We searched for the thickness of a hydrogen-capped film with (111) faces that brought the electron affinity of Ge (diamond) to 4.22 eV, to within 0.01 eV, using PBE calculations in CP2K 2026.2. Only a fixed set of settings was available for the simulations: 6.7, 10, 13.3 and 16.6 Å.

The first run, at 10 Å, gave 4.17 eV.

The first value was too low. Without knowing which way to move, we ran a second calculation at 16.6 Å, which gave 4.22 eV.

The value was within the tolerance of the target, which ended the search after two runs.